# Determination of the strain along [110] under uniaxial stress at which BP (zinc blende) attains a prescribed band gap

At which strain along [110] under uniaxial stress does the band gap of BP (zinc blende) come to 1.999 eV, within 0.010 eV? Calculations with GFN1-xTB, carried out in tblite, are used to answer this. Calculations can be carried out only at the following settings: -3, -2, -1 and 0 %.

The search begins at −2 %, where the result is 1.892 eV. The value is too low, and with only one run the direction is undetermined. The second run, at 0 %, gives 2.084 eV. The straight line through the two most recent results meets the target at roughly −0.9 %. At −1 %, the nearest setting available, the result is 1.992 eV. This is within the tolerance, and the search ends here.